Out of 11 crystals that contain cerium, the search looks for one with a bulk modulus of 72.78 GPa ± 5.00 GPa. Each candidate is calculated in turn with PBEsol in VASP.

Each candidate's mean nearest-neighbour distance has already been calculated. The values are given in the table below.

```
candidate     structure  mean nearest-neighbour distance (Å)
CeRh3B            Pm-3m                                2.262
CeSnO4             R-3m                                2.243
Ce3InO            Pm-3m                                2.605
Ce2ZrSe6          P-3m1                                2.813
LaCeO3             P3m1                                2.379
NaCeTi2O6         Fm-3m                                2.082
CeO           rock salt                                2.457
Ce2TiO6           P-3m1                                2.158
Ce2SnO6           P-3m1                                2.252
CePdSn     half-Heusler                                2.868
RbCeSeO            Pmm2                                2.545
```

In earlier results for crystals that contain cerium, the bulk modulus was mostly lower when the mean nearest-neighbour distance was larger. This tendency is used to select among the candidates.

1. For CeRh3B, the first crystal calculated, the bulk modulus is 206.84 GPa.
2. To bring the result down, a crystal with a larger mean nearest-neighbour distance is chosen, namely Ce2ZrSe6 at 2.813 Å, and it yields 71.95 GPa.

This value lies within the tolerance, which identifies the crystal sought. The search stops after two runs.